Using PBE in GPAW, we calculate the lattice parameter a of 9 crystals of space group P31m that contain tin one by one until one reaches 6.87 Å within 0.06 Å. Each candidate's mean atomic mass is known beforehand:

| candidate | mean atomic mass (u) |
|---|---|
| Si9GeSn2 | 46.90 |
| PtSn2 | 144.17 |
| Mg3Si2SnN6 | 27.65 |
| SiGe6Sn5 | 88.12 |
| Mg2Zn3SnSe3S3 | 58.05 |
| Si5SnC6 | 27.60 |
| Si5Sn | 43.19 |
| Mg3SiSn2N6 | 35.21 |
| MgZn3Sn2Se3S3 | 65.91 |

In earlier results for crystals of space group P31m that contain tin, the lattice parameter a is mostly larger where the mean atomic mass is higher. This is used to pick candidates.

Starting with Mg3SiSn2N6, we obtain a lattice parameter a of 5.77 Å. The result is below the target, so the next candidate has a higher mean atomic mass. SiGe6Sn5, at 88.12 u, gives 7.45 Å. Linear estimate from the last two results: mean atomic mass about 69.85 u. Nearest remaining: MgZn3Sn2Se3S3, with 65.91 u, giving 6.85 Å. This crystal is therefore the one looked for. Search complete after three runs.